Calculations with PBEsol in Quantum ESPRESSO 7.5 are used to find the strain along [111] under uniaxial stress at which ZnS (zinc blende) has a mean nearest-neighbour distance of 2.324 Å, within 0.001 Å. Calculations can be performed at -2, -1, 0, +1 and +2 % only.

At 0 %, the first run yields 2.317 Å. The current value is too low. Since stretching a crystal usually moves its atoms apart, the next run uses +1 %, which gives 2.320 Å. The last two runs define a straight line that meets the target at about +2.3 %. The nearest possible setting, +2 %, yields 2.324 Å. The result matches the target 2.324 Å within the tolerance, so no further runs are needed.